The aim here is to find at which biaxial strain in the (001) plane the volume per atom of NiCu3Au2Sn2 (Pm) comes to 16.411 Å³, within 0.020 Å³. I answer this with PBE calculations in the unnamed code. Calculations can be carried out only at the following settings: 0, +1.2, +2.4 and +3.6 %.

I began at 0 % and obtained 16.015 Å³. Given that stretching a crystal usually gives it more volume, and that the value so far was too low, the appropriate next setting was +2.4 %. At this setting I found 16.260 Å³. A linear estimate from the last two runs places the target near +3.9 %. I therefore ran at +3.6 %, the closest setting available, and obtained 16.403 Å³. This is close enough to 16.411 Å³ to fall within the tolerance, so no further runs were needed.

The runs discussed so far are summarised below, in the order in which I made them.

<table>
<tr><th>strain (%)</th><th>volume per atom (Å³)</th></tr>
<tr><td>0</td><td>16.015</td></tr>
<tr><td>2.4</td><td>16.260</td></tr>
<tr><td>3.6</td><td>16.403</td></tr>
</table>